## Searching among crystals that contain gallium for a crystal with a prescribed minimum direct gap

Which of 11 crystals that contain gallium has a minimum direct gap of 1.96 eV, to within 0.06 eV? To answer this, the minimum direct gap is calculated candidate by candidate with LDA, using CP2K 2026.2.

Values of the volume per atom from earlier calculations are available for all candidates and are listed below.

| candidate | structure | volume per atom (Å³) |
|---|---|---|
| Ga8Te2Se3S3 | P3m1 | 23.817 |
| GaCuO2 | R-3m | 10.728 |
| Ga2Te5 | I4/m | 29.952 |
| Al4GaSb3P2 | R3m | 24.735 |
| GaS | P-6m2 | 20.548 |
| GaN | wurtzite | 11.222 |
| Ga3AlAs4 | P3m1 | 22.227 |
| Ga4N3F3 | C2 | 10.549 |
| Ga3InP4 | P-43m | 20.946 |
| Al2GaInN4 | Pmm2 | 11.561 |
| GaNO4 | I-4 | 10.581 |

Among crystals that contain gallium, a larger volume per atom has in earlier results mostly gone together with a smaller minimum direct gap. The search uses this to decide which candidate to try.

The calculation for GaNO4, the first candidate, yields 5.04 eV. Since the result lies above the target, we turn to a crystal with a larger volume per atom, namely Ga2Te5 at 29.952 Å³. It gives 0.74 eV. By a straight line through the last two results, the target lies near a volume per atom of 24.456 Å³. Al4GaSb3P2 comes closest among the rest (24.735 Å³) and gives 0.33 eV. Contrary to the guiding rule, Al4GaSb3P2 moved the result away from the target, indicating that more than the volume per atom is involved. We continue with the remaining candidates. Since the result lies below the target, we turn to a crystal with a smaller volume per atom, namely Al2GaInN4 at 11.561 Å³. It gives 1.94 eV. With this value inside the tolerance, the crystal sought has been found, and the search ends after four runs.